### Finding the biaxial strain in the (100) plane that gives NiPt3Si2Ge2 (Pm) its wanted volume per atom

The task: find the biaxial strain in the (100) plane that gives NiPt3Si2Ge2 (Pm) a volume per atom of 15.854 Å³, within 0.020 Å³. We use PET-OMat-S in UPET. The available runs use 0, +1, +2 and +3 %, and nothing lies in between.

Starting at 0 %, we find 15.393 Å³. The current result is too low. Since stretching a crystal usually gives it more volume, the next run moves to +2 %, which gives 15.690 Å³. Drawing a straight line through the last two results, we expect the target at about +3.1 %. The closest setting we can use is +3 %, which yields 15.863 Å³. That is close enough to the target of 15.854 Å³, and the search ends here.